The question is which of 10 crystals of four elements has a band gap of 1.515 eV, to within 0.090 eV. To answer it, we calculate the band gap candidate by candidate, using PBE in the unnamed code.

From earlier calculations we already know the formation energy of each candidate. Here they are:

| candidate | structure | formation energy (eV/atom) |
|---|---|---|
| TaVCN | Pmm2 | −0.6211 |
| NaSr2Ta3O10 | P4/mmm | −2.8528 |
| CaMgV2P4 | P4/mmm | −0.3493 |
| InCoAgSb | Pmn2_1 | 0.1067 |
| NaZr2HO5 | Cm | −2.6137 |
| Zr2NbMoC4 | C2/m | −0.6303 |
| ScAl2InO6 | P2_1/c | −2.5713 |
| YAl2GaN4 | I4/mmm | −0.7381 |
| ZrHfTi2S8 | Amm2 | −1.1262 |
| Zn2PbSe2S | P-3m1 | −0.4287 |

Here is a helpful pattern from earlier results: among crystals of four elements, the band gap mostly falls as the formation energy rises. So we let the formation energy guide our choice.

For InCoAgSb, the first one we try, the band gap is 0.000 eV.

The value is below the target. We move to a lower formation energy and pick YAl2GaN4, with −0.7381 eV/atom, which gives 1.492 eV.

So this is the crystal we were looking for, and the search stops here after two runs.